Calculations with Stillinger-Weber in LAMMPS 22 Jul 2025 are used to determine the biaxial strain in the (10-10) plane at which ZnHgSe2 (P3m1) reaches a density of 7.090 g/cm³, allowing a deviation of 0.010 g/cm³. Calculations are available only at -1.6, -0.8, 0, +0.8 and +1.6 %, so the answer can be given only in terms of these settings.

The first run, at 0 %, gives 6.963 g/cm³. The present value is too low. Given that stretching a crystal usually lowers its density, the appropriate step is towards −0.8 %, and the run at that setting returned 7.025 g/cm³.

From a straight line through the last two results, the target should be reached at about −1.64 %, and the run at the nearest available setting, −1.6 %, yields 7.092 g/cm³. This lies within the tolerance of the target, and the search therefore ends here.